This section searches 16 crystals that contain indium for a band gap of 1.10 eV, with a tolerance of 0.08 eV. The band gap of each candidate is computed in turn with CP2K 2026.2 at the PBEsol level. All structures used here had previously been relaxed with PBE. Each candidate is listed below with its known mean atomic mass.

```
candidate         structure  mean atomic mass (u)
AlInAsP                Pmm2                 61.92
YSc2Ga2InN6              C2                 43.09
SrZrIn3Sn3             P4mm                109.93
Ga3InO6                  Cm                 42.00
Sr2LiInSb2           Pmn2_1                 90.09
CaIn10Ag             P6/mmm                108.01
In2AsP                   C2                 83.88
Y2Sc4AlGa3In2N12         C2                 41.31
AlIn4P5                 R3m                 64.11
Al5GaIn2O12              P1                 31.31
In3Ni8Bi              P-6m2                 85.25
GaInO3             P6_3/mmc                 46.51
Sc2GaInO6             P-3m1                 37.04
Li5In3O4                 Pm                 36.93
Sc4Al3InN8             C2/m                 30.48
CaIn10Cd             P6/mmm                108.39
```

Among crystals that contain indium, a higher mean atomic mass has mostly gone together with a smaller band gap in earlier results, and the choice was made accordingly.

The first calculation is for Ga3InO6 and gives 1.44 eV. Since the value is too high, the next candidate should have a higher mean atomic mass. GaInO3 (46.51 u) is chosen and gives 1.13 eV. With this result the search is complete: this crystal is the one required.